A search among silver-doped crystals for a prescribed change in volume per atom

Among 14 silver-doped crystals, a crystal is sought whose change in volume per atom equals 2.40 % to within 0.20 %. Candidates are calculated one after the other with PBE in VASP. Values of the distance to the site's neighbours, known from earlier calculations, are tabulated below for all candidates.

<table>
<tr><th>candidate</th><th>crystal structure</th><th>defect</th><th>mean distance to neighbours (Å)</th></tr>
<tr><td>Rb2Mg2BiSb</td><td>P4mm</td><td>Ag-doped, cell of 24 atoms</td><td>3.0169</td></tr>
<tr><td>Zn2SiO4</td><td>I-42d</td><td>Ag-doped, cell of 28 atoms</td><td>2.1787</td></tr>
<tr><td>Al3NiCu</td><td>P3m1</td><td>Ag-doped, cell of 30 atoms</td><td>2.6790</td></tr>
<tr><td>TlBi2</td><td>P6/mmm</td><td>Ag-doped, cell of 36 atoms</td><td>3.6171</td></tr>
<tr><td>Mg2ZnS3</td><td>Immm</td><td>Ag-doped, cell of 30 atoms</td><td>2.6770</td></tr>
<tr><td>SnPb2S3</td><td>P2_1/m</td><td>Ag-doped, cell of 24 atoms</td><td>2.8935</td></tr>
<tr><td>PdPt3Si2</td><td>C222</td><td>Ag-doped, cell of 24 atoms</td><td>2.7530</td></tr>
<tr><td>PtIr3</td><td>Cmmm</td><td>Ag-doped, cell of 32 atoms</td><td>2.7766</td></tr>
<tr><td>ZnTe</td><td>zinc blende</td><td>Ag-doped, cell of 32 atoms</td><td>2.7558</td></tr>
<tr><td>Au2Bi</td><td>cubic Laves</td><td>Ag-doped, cell of 24 atoms</td><td>3.3264</td></tr>
<tr><td>Cu3Sn2Bi</td><td>P-3m1</td><td>Ag-doped, cell of 36 atoms</td><td>2.7279</td></tr>
<tr><td>NaLiPt4</td><td>F-43m</td><td>Ag-doped, cell of 24 atoms</td><td>3.1076</td></tr>
<tr><td>PdSe2</td><td>Pa-3</td><td>Ag-doped, cell of 24 atoms</td><td>2.7700</td></tr>
<tr><td>Al2NiRu</td><td>P4/mmm</td><td>Ag-doped, cell of 32 atoms</td><td>2.7836</td></tr>
</table>

The choice is guided by earlier results for silver-doped crystals, in which those with a larger distance to the site's neighbours mostly have a smaller change in volume per atom.

The first crystal calculated is Ag-doped Au2Bi, with the result −1.54 %.

As the value falls short of the target, the next candidate is chosen with a smaller distance to the site's neighbours. This is Ag-doped Mg2ZnS3 (2.6770 Å), which yields 1.52 %.

This is too low, so a crystal with a smaller distance to the site's neighbours is taken next: Ag-doped Zn2SiO4, whose distance to the site's neighbours is 2.1787 Å. It gives 2.60 %.

The search is complete, since this crystal meets the target, 2.40 %.